Using Quantum ESPRESSO 7.5 at the PBE level, we search for the biaxial strain in the (0001) plane at which the in-plane stress of Al3In5N8 (P3m1) equals 2.4 GPa within 0.4 GPa. The available runs are restricted to settings of -1.6, -0.8, +0.8 and +1.6 %.

We begin at +1.6 %, which gives 4.2 GPa. The current value is too high. As more stretching needs more tensile stress, the appropriate next setting is +0.8 %, for which the calculation returned 2.1 GPa.

The value thus meets the target of 2.4 GPa within the stated tolerance, and the search ends here after two runs. The interpolated setting for exactly 2.4 GPa is approximately +0.914 %.